Which of the crystals that contain hafnium has the wanted formation energy

The task is to find, among 11 crystals that contain hafnium, one whose formation energy is -2.2785 eV/atom, within 0.0700 eV/atom. I calculate candidates one by one with SevenNet-0 in SevenNet.

We already have the mean nearest-neighbour distance for every candidate from earlier calculations. They are:

| candidate | structure | mean nearest-neighbour distance (Å) |
|---|---|---|
| HfCdO3 | R-3 | 2.10 |
| ZrHf6C7 | R-3m | 2.33 |
| ZrHfPb2O6 | I4mm | 2.15 |
| ZrHfCN | P4/mmm | 2.32 |
| HfNi2Si2 | I4/mmm | 2.39 |
| Hf2GeO6 | Immm | 2.13 |
| Hf2P | P-62m | 2.70 |
| Hf2GeN4 | R3m | 2.02 |
| La2HfCuS6 | Fm-3m | 2.56 |
| HfNbRu2Mo4 | P4/mmm | 2.75 |
| HfNbPb2O6 | Fm-3m | 2.22 |

Among crystals that contain hafnium, a larger mean nearest-neighbour distance mostly goes with a higher formation energy, according to earlier results. That guides which candidate I try.

My first calculation is for Hf2GeO6 and gives -2.6645 eV/atom. Since the result lies below the target, I pick HfNbPb2O6, whose mean nearest-neighbour distance is larger at 2.22 Å. It gives -2.2491 eV/atom. This meets the target -2.2785 eV/atom within the tolerance, and the search ends with this crystal.